Among 9 crystals that contain gallium, we look for a band gap of 2.5 eV, within 0.1 eV. Calculations with GLLB-SC in GPAW 26.7.0 handle one candidate at a time. A separate method, PBE+D3(BJ), was used to relax the structures first.

We already know the mean atomic mass of all candidates. Here it is:

```
candidate             mean atomic mass (u)
GaS (R-3m)                            50.9
Ga4SeS3 (P3m1)                        56.8
Ga8Te2Se5S (P3m1)                     77.5
GaTeCl (Pnnm)                         77.6
Ga8Se7S (P3m1)                        71.4
Ga6In6TeSe9S2 (P31m)                  83.7
GaIn3TeSe3 (P3m1)                     97.3
Ga2TeSe (P-6m2)                       86.5
GaTe (P6_3mc)                         98.7
```

The choice of candidates draws on a trend seen in crystals that contain gallium. There, a higher mean atomic mass mostly goes with a smaller band gap.

We start with Ga8Te2Se5S. The calculation gives 0.8 eV. The result is too low. The next pick is Ga4SeS3, with a lower mean atomic mass of 56.8 u. It returns 2.3 eV. Following a straight line through the last two points leads to a mean atomic mass of about 54.0 u. Among the remaining crystals, GaS is closest, at 50.9 u. It yields 2.5 eV. It lies within the tolerance, so this is the crystal that was sought. The search took three runs.